### Tuning the density of GaCo2CuO4 (C2/m) by biaxial strain in the (100) plane

For GaCo2CuO4 (C2/m), the density should reach 6.52 g/cm³, give or take 0.01 g/cm³. The setting varied is the biaxial strain in the (100) plane, and each run uses PET-MAD-S 1.6 in UPET 0.3.1. Runs are available only at the following settings: 0, +0.8, +1.6 and +2.4 %.

The first run, at +2.4 %, gives 6.27 g/cm³. The value so far is too low. Since stretching a crystal usually lowers its density, the next setting to try is +0.8 %, and it gives 6.43 g/cm³.

A linear estimate from the last two runs points to about -0.10 %. The run is made at 0 %, the nearest available setting, and yields 6.52 g/cm³. The result lies within the tolerance, and the search is finished.